Finding the biaxial strain in the (100) plane that gives Ti2NbN3 (Immm) the wanted strain normal to the plane

We look for the biaxial strain in the (100) plane that gives Ti2NbN3 (Immm) a strain normal to the plane of 1.58 %, within 0.10 %. Each run is a PBE calculation in VASP. Only the settings -2, -1, +1 and +2 % can be used for the runs.

First we calculate at -1 %. This gives 0.71 %.

The value so far is too low. Since a crystal that is stretched in a plane usually gets thinner across it, we move to -2 %. It gives 1.58 %.

We are close enough to 1.58 % now, so we stop. In total we made two runs.